**The change in volume per atom of palladium-doped crystals that contain platinum and a search for a chosen value**

Here we search 9 palladium-doped crystals that contain platinum for one whose change in volume per atom comes to -0.13 % within 0.01 %. Calculations with r2SCAN in VASP are run for one candidate at a time.

The following table gives, for each candidate, the distance to the site's neighbours found in earlier calculations.

| candidate | crystal structure | defect | mean distance to neighbours (Å) |
|---|---|---|---|
| K2PtCl4 | P4/mmm | Pd-doped, cell of 28 atoms | 2.3185 |
| Rb2PtCl4 | P4/mmm | Pd-doped, cell of 28 atoms | 2.3209 |
| In2Pt | antifluorite | Pd-doped, cell of 24 atoms | 2.7707 |
| Pt | fcc | Pd-doped, cell of 27 atoms | 2.7815 |
| PtIr7 | Cmmm | Pd-doped, cell of 32 atoms | 2.7366 |
| Al2Pt | antifluorite | Pd-doped, cell of 24 atoms | 2.5650 |
| PtAs2 | Pa-3 | Pd-doped, cell of 24 atoms | 2.5115 |
| Ag3Pt | Cu3Au type | Pd-doped, cell of 32 atoms | 2.8667 |
| PtRu2 | R32 | Pd-doped, cell of 24 atoms | 2.7401 |

For palladium-doped crystals that contain platinum, earlier results show that the distance to the site's neighbours and the change in volume per atom mostly move in opposite directions, so that a larger distance to the site's neighbours goes with a smaller change in volume per atom. We used this trend to pick the next candidate.

The first candidate is Pd-doped Al2Pt, and its change in volume per atom comes out as 0.01 %. This is too high, so we next take a crystal with a larger distance to the site's neighbours: Pd-doped PtIr7, whose distance to the site's neighbours is 2.7366 Å. It gives -0.12 %. So this is the crystal that was sought, and the search ends at this point.